We are given 13 crystals that contain selenium and wish to find one whose density lies within 0.10 g/cm³ of 5.76 g/cm³. The density is computed for a single candidate at a time, with PET-MAD-S 1.6 in UPET 0.3.1.

Each candidate's mean atomic mass is available in advance, and the values are set out below.

| candidate | structure | mean atomic mass (u) |
|---|---|---|
| Sn3TeSe2 | Immm | 106.9 |
| AlGaCuSe4 | I-4 | 68.0 |
| ScTlSe2 | R-3m | 101.8 |
| Mg2Cd2Te3Se | Amm2 | 91.9 |
| W4BSe | I-4m2 | 137.5 |
| MgHgSe2 | P-6m2 | 95.7 |
| MgCd5Se6 | P3m1 | 88.3 |
| CdSnPbSe3 | I4mm | 112.5 |
| Au2SnSe3 | Imm2 | 124.9 |
| KLiSe | P4/nmm | 41.7 |
| CuAgSnSe3 | Cm | 87.8 |
| SrSe | rock salt | 83.3 |
| Cd5Se2S3 | R3m | 81.6 |

Among crystals that contain selenium, a higher mean atomic mass has mostly gone with a higher density in earlier results, and this guides which candidate to try. The search opens with MgCd5Se6, which gives 5.16 g/cm³. The result is below the target. The next candidate should have a higher mean atomic mass, and Mg2Cd2Te3Se, at 91.9 u, gives 4.68 g/cm³. This result for Mg2Cd2Te3Se runs against the rule of thumb, showing that other things besides the mean atomic mass matter. The search continues. Since the value is too low, we choose ScTlSe2, with a higher mean atomic mass of 101.8 u, and obtain 6.45 g/cm³. From a linear estimate, a mean atomic mass of about 97.9 u should hit the target. Of the remaining crystals, MgHgSe2 is closest at 95.7 u, and its result is 5.86 g/cm³. This is the crystal that meets the target of 5.76 g/cm³, and we stop after four runs.